At which biaxial strain in the (001) plane does the mean nearest-neighbour distance of SiGe5 (Imm2) reach 2.434 Å, within 0.001 Å? Calculations with PBEsol in GPAW are used to answer this question. Within this study, a crystal can be computed at -0.5, 0, +0.5 and +1 % only.

Starting at 0 % gives a value of 2.425 Å. It is well established that stretching a crystal usually moves its atoms apart. As the current result was too low, the setting +1 % was the sensible next choice, and it returned 2.434 Å. That is close enough to the target of 2.434 Å, so the search stops after two runs.